We want to know at which biaxial strain in the (11-20) plane the Fermi velocity of NbVCN (P3m1) comes to 3.370 ×10⁵ m/s, allowing a deviation of 0.010 ×10⁵ m/s. Calculations with PBE in Quantum ESPRESSO 7.5 give the answer. Calculations are available at -1.5, 0, +1.5 and +3 % and at no other settings.

As a starting point, we take 0 %. The result is 3.463 ×10⁵ m/s. We are above the target, but one run cannot tell us the direction. A second run at -1.5 % gives 3.536 ×10⁵ m/s. A linear estimate from the last two runs puts the target near +1.9 %. The nearest setting we can use is +1.5 %. It gives 3.369 ×10⁵ m/s. With this result close enough to 3.370 ×10⁵ m/s, the search ends after three runs.

All runs described so far are summarised below, in the order in which they were performed.

```
strain (%)	mean Fermi velocity (×10⁵ m/s)
0	3.463
-1.5	3.536
1.5	3.369
```